Locating the pressure at which SiO2 (P3_121) reaches a target minimum direct gap

This section determines the pressure that gives SiO2 (P3_121) a minimum direct gap of 6.31 eV, within 0.02 eV, from PBEsol calculations in VASP 6.6.1. The available settings are limited to 0, 3, 6 and 9 GPa.

The first run, at 0 GPa, gives 5.99 eV. Because the first run already sits at the end of the available range and its result is too low, the search continues on the one remaining side with 3 GPa, which yields 6.13 eV. The last two runs define a straight line that meets the target at about 6.9 GPa. We therefore calculate at 6 GPa, the nearest option, which gives 6.23 eV. A linear estimate from the last two runs places the target near 8.4 GPa. We run the closest available setting, 9 GPa, and obtain 6.31 eV. This lies within the tolerance of the target, and the search ends here.

The following table collects every run from this section, in the order of execution.

```
pressure (GPa)  minimum direct gap (eV)
0                                  5.99
3                                  6.13
6                                  6.23
9                                  6.31
```